Calculations with HSE06@PBE, carried out in GPAW 26.7.0, are used to find the number of layers that brings the minimum direct gap of GaSe (P-6m2) to 2.3 eV, within 0.1 eV. The crystal structures had been relaxed with PBE+D3(BJ) before these calculations. Calculations are available only at the following settings: 1, 2, 3 and 4 layers.

Starting at 1 layer yields 3.0 eV. Too high a value at the very first setting, which lies at one end of the range, leaves settings on one side only. Of these, 2 layers is tried next and gives 2.3 eV. The search is complete after two runs, since the result lies within the tolerance.